### Matching a required formation energy within crystals that contain silver

I am looking for a crystal among 10 crystals that contain silver whose formation energy is −2.06 eV/atom, give or take 0.06 eV/atom. Each candidate is calculated separately with PBE+U in VASP 6.6.1.

The mean atomic mass of each candidate is known in advance, as listed here.

<table>
<tr><th>candidate</th><th>mean atomic mass (u)</th></tr>
<tr><td>CaCrAg2F7 (Ima2)</td><td>40.07</td></tr>
<tr><td>Na2Mn2Ag3O6 (P-31m)</td><td>44.27</td></tr>
<tr><td>EuAg3Pd2 (P6_322)</td><td>114.74</td></tr>
<tr><td>FeCoAgF6 (P4_2nm)</td><td>37.40</td></tr>
<tr><td>Co2Ag2Ge2O7 (Ama2)</td><td>45.45</td></tr>
<tr><td>Ni2Ag2O3 (P2_12_12_1)</td><td>54.45</td></tr>
<tr><td>MnTl4AgF9 (Pmc2_1)</td><td>76.75</td></tr>
<tr><td>CrAgOF3 (P2_1)</td><td>38.81</td></tr>
<tr><td>CrFeAg2O4 (C2)</td><td>48.45</td></tr>
<tr><td>FeNiAg2O4 (C2/c)</td><td>49.28</td></tr>
</table>

My choice follows a trend from earlier results for crystals that contain silver: a higher mean atomic mass mostly means a higher formation energy.

1. The first calculation, for Co2Ag2Ge2O7, gives a formation energy of −1.43 eV/atom.
2. Above the target, so next comes FeCoAgF6, whose mean atomic mass is lower at 37.40 u. It gives −2.22 eV/atom.
3. A straight line through the last two points gives a target mean atomic mass of roughly 39.03 u. Among those left, CrAgOF3 is closest at 38.81 u, and its result is −2.08 eV/atom.

That matches the target of −2.06 eV/atom, and the search ends after three runs.